# Reaching a target minimum direct gap in Na4SnS4 (P-42_1c) by adjusting the thickness of a film with (001) faces

The question is at which thickness of a film with (001) faces the minimum direct gap of Na4SnS4 (P-42_1c) reaches 2.132 eV, within 0.006 eV. Calculations with PBE in Quantum ESPRESSO are used to answer it. The accessible settings are limited to 3.5, 7, 10.5 and 14 Å.

The search begins at 10.5 Å, which yields 2.051 eV. The target lies above this value. A second run at 14 Å is needed to see which way the value moves. It returns 2.011 eV. The last change took the value further from the target. The setting is moved to the other side, to 3.5 Å. The result is 2.136 eV. This result is within the tolerance. No further run is needed.